The lattice parameter b of La2V2O9 (C2/m) as a function of pressure

We searched for the pressure that brought the lattice parameter b of La2V2O9 (C2/m) to 3.698 Å, to within 0.002 Å, using PBEsol calculations in VASP. Only a fixed set of settings was available for the simulations: 0, 2.5, 5, 7.5 and 10 GPa.

The first run, at 10 GPa, gave 3.667 Å.

With the current value too low, the search drew on a basic fact: pressure usually shortens the lattice parameters. Following it, the next run was made at 7.5 GPa and gave 3.676 Å.

A linear estimate from the last two runs put the target near 1.4 GPa, so the run was made at 2.5 GPa, the closest setting available. It gave 3.697 Å.

This result fell within the tolerance, so no further runs were needed. In all, the search took three runs.

All of these runs are collected in the following table, in the order they were carried out.

```
pressure (GPa)  b (Å)
10              3.667
7.5             3.676
2.5             3.697
```